# Which strain along [001] under uniaxial stress gives Mg2SiSnN4 (I-4) the minimum direct gap I want

This page records a search for the strain along [001] under uniaxial stress that brings the minimum direct gap of Mg2SiSnN4 (I-4) to 2.37 eV (tolerance 0.01 eV), using PBE in Quantum ESPRESSO. Runs are possible at -1.6, -0.8, 0, +0.8 and +1.6 % and at no other settings.

I started at 0 %, which gives 2.35 eV.

The value is below the target. To see which direction raises it, I ran −1.6 % next and got 2.39 eV.

From a linear estimate over the last two runs, the target should be near −0.80 %. The nearest setting I can use is −0.8 %: 2.37 eV.

Done: −0.8 % gives 2.37 eV, which is within tolerance, after three runs in total.